**Which share of N replaced by O brings Si3N4 (P6_3/m) to the desired maximum gap near the Fermi level**

The question was at which share of N replaced by O the maximum gap near the Fermi level of Si3N4 (P6_3/m) comes to 3.815 eV, within 0.020 eV. I answered it by calculations with PBE in VASP 6.6.1. The crystal structures had been relaxed beforehand with PBEsol. Please keep in mind that the runs are restricted to 0, 4.17, 6.25 and 12.5 %.

The calculation at 6.25 %, the first of the series, gave 3.992 eV. This value is too high. As one run does not show which way to go, I tried 0 % next, which gave 4.309 eV. A linear estimate based on the last two runs gives about 9.7 %, so I took the nearest available setting, 12.5 %. It gave 3.811 eV. With this result the target is met within the tolerance, after three runs.

For completeness, the table below gives every run, in the order in which it was carried out.

| share replaced (%) | max. gap near the Fermi level (eV) |
|---|---|
| 6.25 | 3.992 |
| 0 | 4.309 |
| 12.5 | 3.811 |